## Setting the volume per atom of BaTiO3 (cubic perovskite) through the pressure

At which pressure does the volume per atom of BaTiO3 (cubic perovskite) come to 12.90 Å³, within 0.02 Å³? I answered this with calculations using PET-OMat-S in UPET. Only 0, 1.5, 3 and 4.5 GPa can be used as settings.

The first run, at 0 GPa, gives 13.12 Å³.

The value so far is too high. Since pressure lowers the volume per atom, I moved to 1.5 GPa, which gave 13.00 Å³.

A linear estimate from the last two points gives about 2.8 GPa, so I chose the nearest available setting, 3 GPa. This yields 12.89 Å³.

This falls within the tolerance, which ends the search after three runs.